Among 11 single layers, the aim was to find one with an ionisation energy of 7.56 eV within 0.08 eV. The ionisation energy was calculated for one candidate at a time with PBEsol+D3(BJ) in PySCF. Before the properties were calculated, each structure had been relaxed at the PBE+D3(BJ) level. The table below gives the band gap for each candidate, as obtained in previous calculations.

```
candidate    band gap (eV)
Bi4BrCl3O4           2.465
CdHgBr4              2.185
Al2SeS               1.930
BiSb3Te4Se2          0.681
InSe                 1.560
GeSnSe2S2            0.221
InS                  1.972
GaSe                 1.927
BiSbTe3              0.759
SnSeS                0.874
Bi2Se3               0.866
```

The choice was guided by earlier results for single layers, in which a larger band gap mostly went with a higher ionisation energy. The first candidate was BiSbTe3, for which the ionisation energy came out as 5.11 eV. The next candidate, Bi4BrCl3O4, was chosen for its larger band gap of 2.465 eV, because the previous value was too low. It gave 7.57 eV. This matched the target of 7.56 eV within the tolerance, so this crystal was the one being looked for.